## Choice of share of Ge replaced by Ti for a target mean nearest-neighbour distance of GeO2 (Pbcn)

Runs with rigid-ion Morse in LAMMPS 22 Jul 2025 determine at which share of Ge replaced by Ti the mean nearest-neighbour distance of GeO2 (Pbcn) comes to 1.8938 Å, within 0.0030 Å. The available settings are limited to 0, 25, 50, 75 and 100 %.

At 50 %, the first run yields 1.8685 Å.

Since the value is too low and one point gives no direction, 100 % is tried next, giving 1.9115 Å.

By linear estimate from the last two runs, the target lies at about 79 %. The run at 75 %, the nearest setting available, gives 1.8935 Å.

This lies within the tolerance, and the search is complete.

All runs so far, in chronological order:

| share replaced (%) | mean nearest-neighbour distance (Å) |
|---|---|
| 50 | 1.8685 |
| 100 | 1.9115 |
| 75 | 1.8935 |